Setting the electron affinity of BN (single layer) by share of N replaced by P

The aim here is to find the share of N replaced by P at which BN (single layer) has an electron affinity of 1.700 eV, give or take 0.300 eV. Each run uses PBE in GPAW. The available settings are limited to 0, 25, 50, 75 and 100 %.

At 0 %, the first result is 1.157 eV. Run one used an extreme setting, and its value was too low. That leaves settings on one side only, and 50 % comes next, giving 3.175 eV. The last two runs, joined by a straight line, suggest about 13 %. At 25 %, the nearest setting on offer, the result is 2.429 eV. The target of 1.700 eV lies between what 0 % and 25 % give, and those two are neighbours, so no setting remains to try. Neither result is within tolerance. The best available is 0 % with 1.157 eV, and linear interpolation suggests about 11 %.

Here are all the runs from above, in the order they were carried out.

| share replaced (%) | electron affinity (eV) |
|---|---|
| 0 | 1.157 |
| 50 | 3.175 |
| 25 | 2.429 |